## Searching crystals of space group I4/mmm that contain platinum for a target elastic constant C33

I looked for a crystal among 10 crystals of space group I4/mmm that contain platinum with an elastic constant C33 of 168 GPa, give or take 4 GPa. Each candidate was calculated in turn with SevenNet-0 in SevenNet 0.13.0. The formation energy of each candidate is already known from earlier calculations, and I list it in the table below.

```
candidate,formation energy (eV/atom)
Pt2Ru3,0.0798
Al6CuPt2,-0.6999
Co2PtSi6,-0.4688
MgPd2Pt5,-0.2986
Al2NiPt,-0.8266
Fe2CoPt,-0.1243
Fe2NiPt,-0.1145
Ni2PdPt,-0.0469
Pd2Pt3,0.0045
Co2NiPt,-0.0561
```

I chose the next candidate using a trend from earlier results for crystals of space group I4/mmm that contain platinum: where the formation energy is higher, the elastic constant C33 is mostly higher as well. I started with Ni2PdPt, which gives 226 GPa. Since the result is above the target, I picked Co2PtSi6, with a lower formation energy of -0.4688 eV/atom. Its result is 170 GPa. That matches the target of 168 GPa within the tolerance, so this crystal is the one, found after two runs.